This search aims to find the biaxial strain in the (0001) plane at which Ga4Te2SeS (P3m1) attains a volume per atom of 24.935 Å³, to within 0.070 Å³, using LDA calculations in CP2K 2026.2. Because the runs could be performed only at -2.4, -1.2, 0, +1.2 and +2.4 %, the search for the wanted value is restricted to these settings.

At 0 %, the initial run gives 25.695 Å³.

The value so far was too high. Because stretching a crystal usually gives it more volume, the next run used -1.2 %, which gave 25.355 Å³.

A linear estimate from the last two runs points to about -2.7 %, so we run at -2.4 %, the closest available setting, and obtain 24.983 Å³.

This meets the target of 24.935 Å³ within the tolerance, and the search stops.